I want to find the share of Ge replaced by Si at which the ionisation energy of ZnGeCl6 (single layer) reaches 8.80 eV, within 0.01 eV, using HSE06@PBE calculations in GPAW 26.7.0. The structures are not relaxed at this level. I took them from a PBE relaxation done beforehand. The settings open to me are 0, 33.3, 66.7 and 100 %, and nothing else.

Run 1 at 100 %: 8.62 eV.

My starting point was already at the end of the range, and the result there was too low. That leaves only one direction to go, so the next run was 33.3 %, which gave 8.68 eV.

Right direction, not far enough. Next is 0 %, further on, which gives 8.80 eV.

This is within tolerance, so the search ends after three runs.